## Adjustment of biaxial strain in the (001) plane to reach a specified volume per atom for ZnHg2PbTe4 (Pmm2)

The biaxial strain in the (001) plane at which the volume per atom of ZnHg2PbTe4 (Pmm2) reaches 35.23 Å³, within 0.01 Å³, is determined from PBEsol calculations performed with GPAW. The accessible settings were limited to -0.5, 0, +0.5 and +1 %, and no intermediate values were considered.

An initial run at 0 % yields 35.11 Å³.
The current value was too low. Given that stretching a crystal usually gives it more volume, a run at +1 % was carried out, and 35.23 Å³ was found.
The tolerance is therefore satisfied, and the search was completed after two runs.